LDA calculations with GPAW locate the biaxial strain in the (11-20) plane giving GaInBiAs (P3m1) a volume per atom of 29.2 Å³ (tolerance 0.1 Å³). Calculations are available only at -1, 0, +1 and +2 %.

The first run, at 0 %, gives 28.8 Å³.

The value is too low. Since stretching a crystal usually gives it more volume, the next setting is +1 %, which gives 29.2 Å³.

This meets the target of 29.2 Å³ within tolerance, ending the search after two runs.